The question considered here is which biaxial strain in the (010) plane brings the band gap of Si3Ge2SnN8 (Pm) to 2.20 eV, to within 0.03 eV. It is answered by calculations in SIESTA 5.4.2 with optB88-vdW. The crystal structures used in these calculations had previously been relaxed with PBE. Runs were possible at -2.4, -1.2, 0, +1.2 and +2.4 % only, and the discussion below is confined to these settings.

Beginning at 0 %, the first run returns 2.40 eV. Because the value is too high and one run does not show which way to move, a second setting, +2.4 %, is tried. The result there is 1.92 eV. A linear estimate based on the last two runs places the target near +1.0 %. The closest setting that can be used is +1.2 %, and there the result is 2.19 eV. At +1.2 %, the calculation gives 2.19 eV, which satisfies the target of 2.20 eV. In total, three runs were required.

The entries below correspond to the runs just described and are given in the order of execution.

```json
[
  {"strain (%)": 0, "band gap (eV)": 2.40},
  {"strain (%)": 2.4, "band gap (eV)": 1.92},
  {"strain (%)": 1.2, "band gap (eV)": 2.19}
]
```